### Finding the pressure that gives Cd2AsI (P-6m2) a set lattice parameter c

The aim is to find the pressure that gives Cd2AsI (P-6m2) a lattice parameter c of 7.162 Å, to within 0.004 Å. We run calculations with PBEsol in GPAW 26.7.0 to find it. Only the following settings are possible for the runs: 0, 0.5, 1 and 2 GPa.

The first run is at 0 GPa. It gives 7.195 Å. The value so far is too high. We know that pressure usually shortens the lattice parameters. So the next run used 1 GPa. It gave 7.152 Å.

The target lies between the results at 0 GPa and 1 GPa. So the next run is at 0.5 GPa, between the two. It gives 7.173 Å. The search ends without a match. The target is 7.162 Å. The results for 0.5 GPa and 1 GPa lie on either side of it, but neither is close enough. The best is 1 GPa, which gave 7.152 Å. Linear interpolation puts the target at about 0.76 GPa.